Selecting a crystal from crystals that contain sodium by its bulk modulus

The aim of this numerical experiment is to find, among 10 crystals that contain sodium, one whose bulk modulus is 46.70 GPa within 7.00 GPa. The bulk modulus is calculated with SevenNet-l3i5 in SevenNet, one candidate at a time.

The following table lists the formation energy of each candidate, as known from earlier calculations.

| candidate | structure | formation energy (eV/atom) |
|---|---|---|
| KNaTa2O6 | P4/mmm | −2.6534 |
| NaInS2 | Pna2_1 | −0.8821 |
| NaLiTa2O6 | Cmmm | −2.6306 |
| Na2TaNbO6 | Pm | −2.5182 |
| NaEuCd2 | P4/mmm | −0.1853 |
| NaAlS2 | P3m1 | −0.9886 |
| NaLaTa2O6 | P4/mmm | −2.7551 |
| Na3AgO3 | P4_2/mnm | −0.9892 |
| Na2ZnTe2 | P2_1/c | −0.7557 |
| NaLaSi2O6 | P4/mmm | −2.6499 |

Since earlier results for crystals that contain sodium show a lower bulk modulus mostly accompanying a higher formation energy, this relation serves as a guide in the search. We begin with NaLaSi2O6, and the calculation gives 171.91 GPa. The result is above the target, so we continue with NaInS2, a candidate with a higher formation energy (−0.8821 eV/atom), and obtain 30.98 GPa. By a straight line through the last two results, the target lies near a formation energy of −1.0793 eV/atom. Na3AgO3 comes closest among the rest (−0.9892 eV/atom) and gives 39.05 GPa. To raise the value toward the target, a crystal with a lower formation energy is chosen next: Na2TaNbO6, at −2.5182 eV/atom, which gives 150.61 GPa. The search ends here without a match. Judging from the results so far and the rule that guided the selection, the sought crystal should have a formation energy between −2.5182 eV/atom and −0.9892 eV/atom, yet none of the untried candidates falls within that interval. The closest result was that of Na3AgO3, with 39.05 GPa.